Setting the lattice parameter c of TaSe2 (CdI2 type) by varying the share of Se replaced by S

Sought: the share of Se replaced by S that brings the lattice parameter c of TaSe2 (CdI2 type) to 6.03 Å, within 0.02 Å. Each run uses PBE+D3(BJ) in VASP 6.6.1. Only the settings 0, 25, 50, 75 and 100 % are available for calculation, and no values in between can be run.

At 0 %, the first calculation gives 6.15 Å. The search began at the limit of the available settings, and the result there was too high. With only one direction left open, the next run took 25 % and returned 6.07 Å. Still short of the target in the right direction, the search continues at 75 %. It gives 5.89 Å. Since the target falls between the results at 25 % and 75 %, the next run is at 50 %, between them. It gives 5.97 Å. Between the adjacent settings 25 % and 50 % the result crosses 6.03 Å, but neither lands within the tolerance, so no available setting fits. The nearest result is 6.07 Å, from 25 %. A straight line through both results meets the target at roughly 35 %.